# Tuning the density of TiNiGe (half-Heusler) through the strain along [111] under uniaxial stress

We look for the strain along [111] under uniaxial stress that brings the density of TiNiGe (half-Heusler) to 6.782 g/cm³ (tolerance 0.004 g/cm³), calculating with PBEsol in VASP 6.6.1. Calculations can be done at 0, +0.8, +1.6 and +2.4 % and at no other setting.

The first run, at 0 %, gives 6.808 g/cm³. The value so far is too high. Since stretching a crystal usually lowers its density, the next setting to try is +1.6 %. It gives 6.751 g/cm³. A straight line through the last two runs reaches the target at about +0.73 %. The nearest available setting is +0.8 %, which gives 6.780 g/cm³. Close enough to the target of 6.782 g/cm³. The search ends after three runs.

For reference, the full set of runs in the order they were done:

```
strain (%)	density (g/cm³)
0	6.808
1.6	6.751
0.8	6.780
```